The task is to find the biaxial strain in the (110) plane at which Ba2NbFeO6 (P4/mmm) has a maximum atomic spin moment of 3.25 μB, allowing a deviation of 0.01 μB. To do so, we perform calculations with PBEsol in VASP 6.6.1. The available settings are limited to -3, -2, -1 and 0 %, and the answer must be sought among these.

We begin at 0 % and obtain 3.32 μB. Since the first run sat at the edge of the available settings and its value was too high, the remaining settings all lie on one side. Of these, −1 % is tried next and gives 3.25 μB. Since this value is close enough to the target of 3.25 μB, the search is complete. It took two runs.